### Tuning the volume per atom of TaWS4 (P-6m2) by biaxial strain in the (0001) plane

I wanted to find the biaxial strain in the (0001) plane at which TaWS4 (P-6m2) had a volume per atom of 19.07 Å³, to within 0.07 Å³, and ran PBE+D3(BJ) calculations in VASP 6.6.1 to find it. I was limited to runs at -1.5, 0, +1.5 and +3 %, so no intermediate settings were tried.

The starting point was -1.5 %, and the run there gave 17.61 Å³. The result so far was too low, and stretching a crystal usually gives it more volume. That pointed to +1.5 % as the next setting, which gave 18.58 Å³. The last two runs, joined by a straight line, pointed to about +3.0 %. The closest setting I could use was +3 %, and it gave 19.07 Å³. That was within the tolerance of the target, so the search stopped there.